Calculations with PBE, done in GPAW, are used to find the pressure at which the mean nearest-neighbour distance of HfTiSi4 (F222) comes to 2.588 Å, within a tolerance of 0.002 Å. For reference, the available settings are 0, 2.5, 5 and 7.5 GPa, and no others.

A first run is made at 0 GPa. The result is 2.601 Å.

A value that is too high calls for a change of setting, and pressure usually brings the atoms closer together. The next choice is 2.5 GPa, with a result of 2.588 Å.

The value is now close enough to 2.588 Å, and the search ends after two runs.